Which strain along [010] under uniaxial stress brings the volume per atom of AlBN2 (Cm) to 8.73 Å³, give or take 0.01 Å³? The answer comes from PBEsol calculations in VASP. At present, the runs are limited to 0, +1.5, +3 and +4.5 %.

At +4.5 %, the starting run gives 8.83 Å³. So far the result is too high, and stretching a crystal usually gives it more volume. This points to +3 % as the next setting. It gives 8.79 Å³.

The change went the right way and fell short, so the search continues to +1.5 %, where the result is 8.72 Å³. This is within the tolerance, so the search ends here.